This part of the data set asks at which biaxial strain in the (0001) plane the in-plane stress of ZnS (P6_3mc) reaches 1.2 GPa, within 0.2 GPa. The answer comes from calculations with PBE in VASP 6.6.1. The settings covered by the runs are -1.6, -0.8, +0.8 and +1.6 %. No other settings can be checked with this data.

At -1.6 %, the first calculation gives -2.4 GPa. At this point the value is too low. The search continues on the side given by the fact that more stretching needs more tensile stress, which leads to -0.8 % and a result of -1.2 GPa. The last two runs define a straight line that meets the target at about +0.80 %. The nearest setting available is +0.8 %, where the calculation gives 1.1 GPa. Since this falls within the tolerance, the search is complete.